Our target is a minimum direct gap of 3.724 eV for LaLuAl2O6 (P-3m1), within 0.020 eV. We vary the pressure and calculate each setting with LDA in VASP. r2SCAN supplies the relaxed structures on which these calculations rest. We treat the settings as a discrete list: 0, 3, 6, 9 and 12 GPa. A run at any value outside this list is not possible.

We begin at 0 GPa, which gives 3.645 eV.

Our first choice is the setting at one end of the range, and the result is too low. Only one side is left to search. We continue with 3 GPa, which gives 3.733 eV. That value lies close enough to the target, 3.724 eV, and we stop after two runs.